Finding the biaxial strain in the (001) plane that gives Rb2SnI6 (Fm-3m) the wanted density

Using PBE in VASP 6.6.1, I search for the biaxial strain in the (001) plane at which the density of Rb2SnI6 (Fm-3m) equals 4.21 g/cm³, within 0.01 g/cm³. For this question, I am limited to -2.4, -1.2, 0, +1.2 and +2.4 %.

The first run, at 0 %, gives 4.16 g/cm³. My result is too low at this point. Since stretching a crystal usually lowers its density, the next setting should be −2.4 %. It gives 4.26 g/cm³. Fitting a straight line through the two latest runs, I estimate −1.2 %. At −1.2 %, the closest setting available, the value is 4.21 g/cm³. This is within the tolerance, so the search ends here.